Screening crystals that contain nitrogen by elastic constant C12

We search 9 crystals that contain nitrogen for an elastic constant C12 of 94 GPa, within 10 GPa, calculating one candidate at a time with MACE-MPA-0 in MACE.

Earlier calculations already give the volume per atom of each candidate, so we list them here.

```
candidate	structure	volume per atom (Å³)
MnFe3N	P4/mmm	10.56
WMoN2	R3	9.93
GaInN2	P4/mmm	11.53
Sc6InN7	R-3m	11.73
Sc5Al2N7	R-3m	10.64
Ti3Nb3C2N4	P3m1	10.38
InB2PN2	P3m1	10.94
Al5GaAs3N3	P3m1	16.03
Ti3NO3	R-3m	11.01
```

Earlier results for crystals that contain nitrogen show that those with a larger volume per atom mostly have a lower elastic constant C12. We use that to pick which candidate to try.

Our first calculation, for MnFe3N, gives an elastic constant C12 of 125 GPa.

The result is above the target, so we go for a larger volume per atom. With Ti3NO3, at 11.01 Å³, we get 166 GPa.

Here Ti3NO3 pulls us away from the target, contrary to what volume per atom suggests. So volume per atom is not all that matters, and we continue. Since we're above the target, we try Sc6InN7, with its larger volume per atom of 11.73 Å³. It gives 98 GPa.

That is the one we want, so we stop the search after three runs.